The target is a volume per atom of 18.424 Å³ within 0.300 Å³. Candidates are 13 crystals of space group I4/mmm, calculated successively with LDA in GPAW. Already known for all candidates is the mean atomic mass, shown below.

```
candidate,mean atomic mass (u)
Zr2Cu,82
CaAg3,91
Al3Cu,36
Ca2ZrO4,34
Pt,195
SrCd2Ge2,92
Zr2Au,126
LaRh2Ge2,98
PdPb2,174
LaPd2Si2,82
Li2CN2,11
NiCuSn,80
VW2,140
```

Among crystals of space group I4/mmm, a higher mean atomic mass has mostly gone with a larger volume per atom in earlier results, and this guides the search.

We start with SrCd2Ge2, whose volume per atom comes out as 22.314 Å³. To lower the result, the next candidate has a lower mean atomic mass: Ca2ZrO4 at 34 u, yielding 13.706 Å³. A straight line through the last two results puts the target at a mean atomic mass of about 66 u. Of the remaining candidates, NiCuSn (80 u) comes nearest and gives 13.914 Å³. This is too low, so a crystal with a higher mean atomic mass follows: CaAg3 (91 u), giving 18.583 Å³. CaAg3 satisfies the target of 18.424 Å³, giving 18.583 Å³.